This example searches 10 crystals of space group P2/m for an effective hole mass of 0.278 mₑ, within 0.050 mₑ. Using VASP 6.6.1 with PBE, we calculate the candidates one by one. We begin with what is already known. Earlier calculations provide the band gap for every candidate, and these values are collected here.

```
candidate   band gap (eV)
HfGe3O8              1.29
InAg7O4              0.40
SiGe2SnO8            1.43
Y6ScInN8             0.52
YScAlGaN4            0.73
HfSn3O8              1.34
HfSi3O8              1.82
Mg8ZnCdO10           2.70
Mg3Zn3N4             0.91
Si3GeO8              3.52
```

For crystals of space group P2/m, a larger band gap has mostly gone together with a larger effective hole mass in earlier results. We use this to decide which candidate to try.

For the first candidate, Mg3Zn3N4, the effective hole mass is 0.358 mₑ. Too high. YScAlGaN4, with a smaller band gap of 0.73 eV, comes next. It yields 0.251 mₑ. This crystal therefore meets the target, and the search stops after two runs.